**Finding a crystal of a chosen linear thermal expansion coefficient at 300 K among crystals that contain titanium**

Target: a linear thermal expansion coefficient at 300 K of 5.30 ×10⁻⁶/K, within 0.30 ×10⁻⁶/K, among 13 crystals that contain titanium. Each candidate is calculated in turn with PBEsol in VASP. Values of formation energy from earlier calculations are given for each candidate in the table below.

| candidate | formation energy (eV/atom) |
|---|---|
| TiAu (P4/nmm) | -0.4742 |
| TiAl (P-3m1) | -0.1543 |
| Zr2TiC3 (I4/mmm) | -0.8545 |
| TiAl2 (Cmcm) | -0.3520 |
| Ti2N (rutile) | -1.4872 |
| Ti3TaC4 (Pm-3m) | -0.9120 |
| LuTiN2 (P4/mmm) | -1.8613 |
| LuTi3N4 (Pm-3m) | -1.8240 |
| TiGaCu2 (Heusler) | -0.2709 |
| TiAlAgIr (F-43m) | -0.5148 |
| TiAlCu (P3m1) | -0.0685 |
| TiTaN2 (P-3m1) | -1.3986 |
| TiVC2 (P4/mmm) | -0.7128 |

The choice was guided by earlier results for crystals that contain titanium: where the formation energy is higher, the linear thermal expansion coefficient at 300 K is mostly larger as well. The search starts with TiAl2, for which a linear thermal expansion coefficient at 300 K of 10.74 ×10⁻⁶/K is obtained. Since the last value exceeds the target, a candidate with a lower formation energy is chosen. Ti2N (-1.4872 eV/atom) gives 5.41 ×10⁻⁶/K. This crystal matches the target, so the search is stopped. Total: two runs.